The question is which of 8 crystals of space group P4/m has a transverse speed of sound of 2.96 km/s, within 0.04 km/s. The transverse speed of sound is calculated for one candidate at a time with SevenNet-l3i5 in SevenNet. The table gives the known mean atomic mass for every candidate.

<table>
<tr><th>candidate</th><th>mean atomic mass (u)</th></tr>
<tr><td>Fe2CoNi2</td><td>58</td></tr>
<tr><td>Li2NbBiO6</td><td>41</td></tr>
<tr><td>Li2NbVO6</td><td>25</td></tr>
<tr><td>Li2TaNbO6</td><td>38</td></tr>
<tr><td>Sr2HfSnO6</td><td>57</td></tr>
<tr><td>Cr4FeCoB4</td><td>37</td></tr>
<tr><td>Na2TaNbO6</td><td>42</td></tr>
<tr><td>Li2NbSbO6</td><td>32</td></tr>
</table>

For crystals of space group P4/m, the mean atomic mass and the transverse speed of sound tend to move in opposite directions. A higher mean atomic mass usually means a lower transverse speed of sound. The search uses this pattern.

The calculation for Li2TaNbO6 comes first. Its transverse speed of sound is 4.12 km/s.

The value is too high. The search moves to a higher mean atomic mass. For Fe2CoNi2, with 58 u, the result is 2.95 km/s.

This crystal meets the target of 2.96 km/s. The search ends here.